The question here is at which thickness of a film with (11-20) faces the ionisation energy of GaInAs2 (P3m1) reaches 5.023 eV, to within 0.020 eV. We answer it with PBEsol calculations in the unnamed code. Any answer must be taken from the settings that can actually be run, which are 4.1, 6.2, 8.3 and 10.3 Å.

Starting at 4.1 Å, the result is 5.429 eV. With the first run at the end of the available range and its result too high, the search can only move one way. Next is 6.2 Å, which gives 5.248 eV.

The result moved towards the target without reaching it, so 8.3 Å, further along, is next. It yields 5.139 eV. Since the last step fell short of the target while moving the right way, we continue to 10.3 Å. The result is 5.012 eV. That is close enough to the target of 5.023 eV, and the search stops after four runs.

For reference, all runs are set out here in chronological order.

\begin{tabular}{lr}
\hline
thickness (Å) & ionisation energy (eV) \\
\hline
4.1 & 5.429 \\
6.2 & 5.248 \\
8.3 & 5.139 \\
10.3 & 5.012 \\
\hline
\end{tabular}